# Screening crystals that contain thallium for a target maximum zone-centre phonon frequency without LO shift

Goal: find a crystal among 13 crystals that contain thallium with a maximum zone-centre phonon frequency without LO shift of 323.80 cm⁻¹ ± 20.00 cm⁻¹. Each candidate gets its own LDA run in SIESTA. We already have the mean nearest-neighbour distance for all candidates from earlier calculations:

| candidate | structure | mean nearest-neighbour distance (Å) |
|---|---|---|
| TlBiSe2 | R-3m | 3.010 |
| TlBAsP | R3m | 2.146 |
| InTlI2 | P4/mmm | 3.527 |
| NaTlI2 | P4/mmm | 3.444 |
| InTlP2 | R3m | 2.552 |
| GaTlTeSe | P-6m2 | 2.631 |
| ZnTlF3 | cubic perovskite | 2.190 |
| Zr3Tl | Pm-3n | 2.854 |
| AlTlSb2 | P-4m2 | 2.717 |
| TlCuTe2 | I-42d | 2.629 |
| InTlPt | half-Heusler | 2.784 |
| GaTlTe2 | I4/mcm | 2.832 |
| YTlO3 | R32 | 2.210 |

Among crystals that contain thallium, a larger mean nearest-neighbour distance has mostly gone with a lower maximum zone-centre phonon frequency without LO shift in earlier results, so the search uses that as a guide. AlTlSb2 goes first and comes out at 298.17 cm⁻¹. Too low. Going to a smaller mean nearest-neighbour distance, I picked GaTlTeSe (2.631 Å), which gives 283.70 cm⁻¹. Against the rule of thumb, GaTlTeSe moved away from the target. Mean nearest-neighbour distance is a guide, not the whole story. Since the value is too low, the search turns to a smaller mean nearest-neighbour distance, choosing InTlP2 (2.552 Å). It gives 322.20 cm⁻¹. This result fits, so this crystal is the answer and the search ends.